# Among crystals of space group I-42d, a crystal with the wanted band gap

Among 13 crystals of space group I-42d, we look for one whose band gap comes to 0.448 eV, with a tolerance of 0.090 eV. We compute the band gap candidate by candidate, using BEEF-vdW in VASP.

Earlier calculations supply the formation energy for all candidates, and I list them here.

| candidate | formation energy (eV/atom) |
|---|---|
| ScCuS2 | -1.2347 |
| CdGeP2 | -0.0964 |
| GaAuS2 | -0.3940 |
| CdPbP2 | 0.1050 |
| LiGaS2 | -1.1218 |
| TlAgS2 | -0.1669 |
| CdSiP2 | -0.2029 |
| CuBiS2 | -0.2455 |
| Zn2TeSe | -0.5876 |
| AgGaS2 | -0.5696 |
| GaCuS2 | -0.6363 |
| InAgS2 | -0.4841 |
| Mg2TeSe | -1.0795 |

The choice follows a trend from earlier results. In crystals of space group I-42d, the band gap is mostly smaller when the formation energy is higher. For the first candidate, GaCuS2, we obtain 0.734 eV. With the result above the target, we turn to a higher formation energy. The candidate InAgS2 has a formation energy of -0.4841 eV/atom and gives 0.488 eV. The result falls within the tolerance, so this is the crystal the search is after.